Our question concerns NiPt (P4/mmm): what biaxial strain in the (100) plane brings its mean nearest-neighbour distance to 2.622 Å, give or take 0.002 Å? To find out, we run PBEsol calculations in the unnamed code. You are limited to the settings -1.2, 0, +1.2 and +2.4 %, and no runs can be made at values in between.

The first calculation, at 0 %, yields 2.605 Å. Since the value is too low and stretching a crystal usually moves its atoms apart, there is no need to test settings on the other side. The next run, at +2.4 %, produces 2.633 Å. A linear estimate from the last two runs puts the target at roughly +1.5 %. The nearest setting available is +1.2 %, which gives 2.622 Å. This result is within the tolerance, which completes the search.